## Selection by effective electron mass from crystals of space group I-42m

This section searches 14 crystals of space group I-42m for an effective electron mass of 0.17 mₑ ± 0.04 mₑ. Calculations use r2SCAN in VASP, one candidate at a time.

The table lists the minimum direct gap of every candidate, taken from earlier calculations.

```
candidate	minimum direct gap (eV)
BaSrZr2O6	4.0
LaAl2BiO6	3.1
LaLuAl2O6	4.4
CaHfAl2O6	3.6
InCd2CuS4	0.6
GaCd2CuS4	1.0
Na2SrSnS4	3.2
Cs3TaO8	3.9
MgGa2Se4	1.7
Ga2CdSiAs4	0.8
SrCaZr2O6	4.3
LaScAl2O6	3.5
Ga4SbAsP2	1.0
InAgSi2O6	1.8
```

Earlier results for crystals of space group I-42m show that those with a larger minimum direct gap mostly have a larger effective electron mass. This guides the choice of candidates.

Ga4SbAsP2 is calculated first. Result: 0.10 mₑ. Too low. Next candidate with a larger minimum direct gap: MgGa2Se4 (1.7 eV), result 0.17 mₑ. This crystal fits the search, which ends after two runs.